Task: find, among 13 crystals of space group P4mm, a crystal whose effective electron mass is 0.520 mₑ (tolerance 0.010 mₑ). Method: r2SCAN, program: unnamed code, one candidate per run.

The following table lists the minimum direct gap of each candidate, known from earlier calculations.

| candidate | minimum direct gap (eV) |
|---|---|
| MgZrO3 | 3.3 |
| ZrSnO3 | 2.4 |
| MgHfO3 | 3.0 |
| In2Ag2IBr2Cl | 2.0 |
| Sr2Cu2SeSF2 | 1.9 |
| KTaBi2O6 | 2.3 |
| SrHf2PbO6 | 3.9 |
| Sr2Au2SeSF2 | 0.7 |
| BaTiO3 | 2.7 |
| LaAg2BiSe2O2 | 0.9 |
| PbZrO3 | 3.1 |
| La2BiClF2 | 0.5 |
| BaSrCu2S2F2 | 2.0 |

The choice is guided by earlier results for crystals of space group P4mm: in these, a larger minimum direct gap mostly comes with a larger effective electron mass.

For KTaBi2O6, the first candidate, the calculated effective electron mass is 0.391 mₑ. Too low, so a larger minimum direct gap is chosen: MgZrO3, at 3.3 eV. Result: 0.465 mₑ. The last result is too low, so the next candidate has a larger minimum direct gap: SrHf2PbO6, with 3.9 eV. It gives 0.519 mₑ. This is the crystal that was looked for. The search took three runs.